Finding the pressure that sets the lattice parameter c of Ge2SiN4 (P2_1/m)

The lattice parameter c of Ge2SiN4 (P2_1/m) should come to 7.8745 Å, give or take 0.0100 Å. We vary the pressure and compute the lattice parameter c with PET-OMat-S in UPET 0.3.1. The available settings are 0, 4, 8 and 12 GPa. No other settings can be run.

A first calculation at 0 GPa returns 7.9667 Å. So far the result is too high. We know that pressure usually shortens the lattice parameters. This points to 4 GPa, which gives 7.9071 Å.

A linear estimate from the last two runs points to about 6.2 GPa. We run the nearest setting, 8 GPa, and get 7.8518 Å. No setting meets the target. 4 GPa and 8 GPa are neighbours, and the target of 7.8745 Å lies between their results. Neither is within the tolerance. The closest is 8 GPa, with 7.8518 Å. A straight line between the two reaches 7.8745 Å at about 6.4 GPa.